11 crystals of three elements. Looking for a density of 7.19 g/cm³ (within 0.10 g/cm³). One calculation per candidate, r2SCAN+D3(BJ) in VASP. Table of candidates with their known mean atomic mass:

```
candidate  structure  mean atomic mass (u)
BiSb3Te6          Pm                 134.0
TiTeSe2           Pm                  83.4
Mo4Se3S5          Cm                  65.1
BiIO          P4/nmm                 117.3
WMo3S8          Pmm2                  60.7
Al2TeSe        P-6m2                  65.1
Ca2AuP       Heusler                  77.0
Nb2WS6         P-6m2                  62.4
Al7InAs8       P-3m1                  56.4
W2Se3S           R3m                 106.1
MoTeSe            Pm                 100.8
```

Earlier results on crystals of three elements: mean atomic mass and density mostly rise together. A higher mean atomic mass usually means a higher density. This guides which candidate to try.

Began with Ca2AuP, which gives 5.77 g/cm³.

Under target, so higher mean atomic mass next. Candidate W2Se3S, mean atomic mass 106.1 u. Result: 8.84 g/cm³.

From the last two results, a straight line points to a mean atomic mass of about 90.5 u. Ran TiTeSe2 (83.4 u): 5.97 g/cm³.

Linear estimate: mean atomic mass near 93.0 u. Nearest remaining candidate is MoTeSe, at 100.8 u. Got 7.19 g/cm³.

This crystal is the one we wanted. Search done after four runs.